Which of 12 crystals that contain oxygen has an elastic constant C11 of 102.4 GPa, within 10.0 GPa? Candidates are calculated one at a time with r2SCAN+rVV10 in the unnamed code. We list the formation energy of the candidates in the table below. The values are taken from earlier calculations.

```
candidate         structure  formation energy (eV/atom)
SrTiO3     cubic perovskite                     -3.5319
MgHfAl2O6            P4/mmm                     -2.9743
ZnBe3O4               I-42m                     -2.6036
LaBiI2O2               P4mm                     -2.2154
AgAu3O2                R-3m                     -0.0420
Yb3SnO                Pm-3m                     -1.8375
AlInCu2O4             P-3m1                     -1.7351
BaSnO2                 P4mm                     -2.1408
W3MoO8                P-6m2                     -2.0884
Lu2Zr2O7              Fd-3m                     -3.7699
Be3CdO4               I-42m                     -2.3546
ZrTiSn2O6               R3m                     -2.6057
```

Earlier results are available for crystals that contain oxygen. They show that the elastic constant C11 mostly falls as the formation energy rises, so a higher formation energy points to a lower elastic constant C11. This guides the selection. For BaSnO2, the first candidate, the elastic constant C11 is 112.6 GPa. The result is above the target. A higher formation energy is chosen next: W3MoO8, with -2.0884 eV/atom, which gives 558.8 GPa. The result for W3MoO8 moved away from the target, against the rule of thumb. The formation energy is therefore not all that counts. Since the value is too high, AgAu3O2 is taken next for its higher formation energy of -0.0420 eV/atom. The result is 99.1 GPa. With 99.1 GPa, AgAu3O2 meets the target of 102.4 GPa. The search took three runs.